Determination of the thickness of a film with (11-20) faces at which Al2CS (R3m) reaches a specified ionisation energy

The aim is to determine the thickness of a film with (11-20) faces for which Al2CS (R3m) attains an ionisation energy of 4.727 eV, within a tolerance of 0.007 eV. The calculations are carried out in VASP with PBE. Calculations are available only at the following settings: 3.5, 6.9, 10.4 and 13.8 Å.

At 6.9 Å, the initial calculation yields 4.834 eV. Being too high, this value calls for a second run, since the direction cannot be inferred from one point. At 3.5 Å the result is 4.877 eV. Since the value moved away from the target, the next setting, 10.4 Å, is chosen on the other side. The result is 4.754 eV. The direction of the last step was correct, but its size was too small. Continuing in the same direction, the run at 13.8 Å gives 4.729 eV. The deviation from the target is within the tolerance, and the search stops here.

For reference, all runs are summarised below in chronological order.

```
thickness (Å)  ionisation energy (eV)
6.9                             4.834
3.5                             4.877
10.4                            4.754
13.8                            4.729
```